The question is which pressure gives TiMoN2 (P6_3/mmc) a volume per atom of 9.677 Å³, to within 0.020 Å³. I answered it with r2SCAN calculations in the unnamed plane-wave code. Runs are only available at 0, 4, 8, 12 and 16 GPa.

I started at 0 GPa and got 9.803 Å³. The value is too high, and since pressure lowers the volume per atom, the next run uses 8 GPa. It gives 9.573 Å³. A linear estimate from the last two runs points to about 4.4 GPa, so I ran the nearest setting, 4 GPa: 9.684 Å³. That meets the target of 9.677 Å³ within the tolerance, so no further runs are needed.